The aim was to identify, among 12 crystals that contain antimony, a crystal whose entropy at 298 K is 35.01 J/(K·mol of atoms) to within 0.90 J/(K·mol of atoms), with each candidate calculated in turn by PET-OMAD-S in UPET 0.3.1.

For every candidate, the mean atomic mass was available beforehand and is given below.

```
candidate    structure  mean atomic mass (u)
InSb       zinc blende                118.29
In4SbP3          P-43m                 84.25
AgSbTe2           R-3m                121.21
B3SbAsP             Cm                 43.35
LiSbTe2           R-3m                 95.97
YScPt2Sb2        P-4m2                127.92
In4SbN3          P-43m                 77.88
In2SbP             R3m                 95.59
B6Sb5As             Cm                 62.38
AlGaSbP           P3m1                 62.36
Sc4Bi3Sb         Pm-3m                116.07
Al3InSb4         P-43m                 85.35
```

Among crystals that contain antimony, a higher mean atomic mass has mostly gone with a higher entropy at 298 K in earlier results, and the choice of candidates is guided by this.

Calculated first, B3SbAsP has an entropy at 298 K of 16.58 J/(K·mol of atoms).

With the result below the target, we turned to In2SbP, whose mean atomic mass of 95.59 u is higher, and found 38.76 J/(K·mol of atoms).

On a linear estimate, the target should be met at a mean atomic mass near 86.76 u. Al3InSb4, with a mean atomic mass of 85.35 u, is the nearest of the remaining crystals and gives 35.69 J/(K·mol of atoms).

The target of 35.01 J/(K·mol of atoms) is met by Al3InSb4, with 35.69 J/(K·mol of atoms), after three runs.